Target for this series: a density of 5.725 g/cm³ for AlGa2InSb4 (Pmm2), within 0.030 g/cm³, by adjusting the pressure. Calculations are done with r2SCAN in the unnamed code. The accessible settings are limited to 0, 2, 4 and 6 GPa, and the answer is therefore confined to these values.

The initial run at 4 GPa returned 5.589 g/cm³. Given that pressure raises the density, a value that is too low indicates on which side the next setting should lie. Accordingly, 6 GPa was chosen and gave 5.744 g/cm³.

This result falls within the accepted tolerance around the target of 5.725 g/cm³. No further setting was tested. Interpolating between the runs, exactly 5.725 g/cm³ would be reached at about 5.75 GPa.